### Finding the strain along [100] under uniaxial stress that gives AlIn3Sb4 (Pm) a chosen uniaxial stress

Suppose we need the uniaxial stress of AlIn3Sb4 (Pm) to be 0.536 GPa, within 0.070 GPa. We find the strain along [100] under uniaxial stress that achieves this by calculating with SevenNet-l3i5 in SevenNet at one setting after another. Only a fixed set of settings is available for the runs, namely -2, -1, +1 and +2 %.

To start, we try -2 %, which gives -0.737 GPa. The result so far is too low. Since more stretching needs more tensile stress, the next setting should lie on the side that corrects this, so we ran -1 %, which gave -0.372 GPa. We moved in the right direction but stopped short of the target. Going on to +2 % gives 0.742 GPa. Assuming the result changes linearly through the last two runs, the target lies at about +1.4 %. Using the nearest possible setting, +1 %, we obtain 0.369 GPa. No available setting gives a result within the tolerance. The neighbouring settings +1 % and +2 % bracket the target of 0.536 GPa, yet both miss it. Of the two, +1 % comes closest, at 0.369 GPa. Interpolating linearly between them, we would expect the target near +1.4 %.

The table below lists every run described above, in the order in which it was made.

| strain (%) | uniaxial stress (GPa) |
|---|---|
| -2 | -0.737 |
| -1 | -0.372 |
| 2 | 0.742 |
| 1 | 0.369 |